The question is at which pressure the mean nearest-neighbour distance of Ti2NbMo3N6 (P3m1) reaches 2.1368 Å, within 0.0008 Å. We answer it with PBE calculations in the unnamed plane-wave code. Only the settings 0, 2.5, 5 and 7.5 GPa can be used here, so any value in between has to be judged from these runs.

We start at 5 GPa. This gives 2.1258 Å.

The current value is too low, and pressure usually brings the atoms closer together. This points to 0 GPa as the next setting. The run gives 2.1369 Å. This falls inside the tolerance, so no further runs are needed. In total the search took two runs.